Which strain along [100] under uniaxial stress brings the uniaxial stress of AlGaO3 (C2/m) to -2.452 GPa, within 0.300 GPa? PBEsol calculations in the unnamed plane-wave code give the answer. Runs are possible only at -1.6, -0.8, +0.8 and +1.6 %.

The first run, at +0.8 %, gives 1.291 GPa.

Because more stretching needs more tensile stress, a value that is too high points to -1.6 % as the next setting. It gives -2.514 GPa.

The result is within tolerance, which ends the search after two runs.

By interpolation between runs, the value -2.452 GPa falls at about -1.561 %.